### A target lattice parameter a among crystals of space group Pmc2_1

Target: a lattice parameter a of 3.25 Å, with a tolerance of 0.06 Å, from a pool of 14 crystals of space group Pmc2_1. We calculate candidates one by one with HSE06 in VASP 6.6.1. The mean atomic mass of each candidate is already known and listed here.

```
candidate    mean atomic mass (u)
AlCoNO                         29
ZnBeS2                         35
MgZnTe2                        86
ZnCdTe2                       108
ZnBeSe2                        58
MgAlNO                         20
Cs2Pb2I3Br3                   130
MgZnS2                         38
MgZnO2                         30
AlCdNO                         42
MgZnSe2                        62
ZnAlNO                         31
MgCdTe2                        98
ZnBeTe2                        82
```

Among crystals of space group Pmc2_1, a higher mean atomic mass has mostly gone with a larger lattice parameter a in earlier results. That guides which candidate we try.

The first calculation, for ZnBeTe2, gives a lattice parameter a of 4.13 Å. That is too high, so the next pick has a lower mean atomic mass: MgZnO2, at 30 u. It gives 3.27 Å. The search stops with this crystal, since it is the one we were looking for.